**Which strain along [11-20] under uniaxial stress gives Mg3Zn3SeS5 (P3m1) the wanted mean nearest-neighbour distance**

PBE calculations in VASP are used to find at which strain along [11-20] under uniaxial stress the mean nearest-neighbour distance of Mg3Zn3SeS5 (P3m1) equals 2.402 Å, within 0.001 Å. Calculations can be carried out only at the following settings: -2.25, -1.5, -0.75 and 0 %.

The search starts at 0 %, which gives 2.411 Å.

At this stage the value is too high. Given that stretching a crystal usually moves its atoms apart, −0.75 % is the setting to try next, and it gives 2.408 Å.

From a linear estimate through the last two runs, the target lies near −2.25 %. The run at −2.25 %, the closest available, gives 2.402 Å.

This meets the target of 2.402 Å within the tolerance, and no further runs are needed after three runs.

Below, each run described above appears in the sequence in which it was performed.

```
strain (%),mean nearest-neighbour distance (Å)
0,2.411
-0.75,2.408
-2.25,2.402
```